# Finding the biaxial strain in the (0001) plane at which Ga5InSbAs5 (P3m1) reaches a target in-plane stress

The goal is an in-plane stress of -3.04 GPa for Ga5InSbAs5 (P3m1), within 0.30 GPa, by adjusting the biaxial strain in the (0001) plane. The runs below were done with GFN1-xTB in tblite 0.8.0. Runs can be set up at -2.4, -1.2, +1.2 and +2.4 %, but not at any setting other than these.

At +2.4 % the result is 2.62 GPa.

So far the result is too high, and because more stretching needs more tensile stress, the search moves to +1.2 %. That run gives 1.37 GPa.

Fitting a straight line to the last two runs gives roughly -3.0 %. Taking the nearest available setting, -2.4 %, the result is -3.11 GPa.

That counts as a match for the target, and the search is finished after three runs.